Aim: find the shear strain between [1-100] and [0001] at which SiC (R3m) has a band gap of 1.373 eV, within 0.020 eV. The runs use PBE in VASP 6.6.1. Runs can only be done at 0, +1.5, +3 and +4.5 %. Nothing in between is available.

A first calculation at 0 % comes out at 1.728 eV.

As the opening run used the end-most setting and the result was too high, the search can only go one way from here. +3 % gave 1.510 eV.

Drawing a straight line through the last two points puts the target near +4.9 %. We run the nearest available setting, +4.5 %, and get 1.386 eV.

That is within the tolerance of the target, so the search stops here after three runs.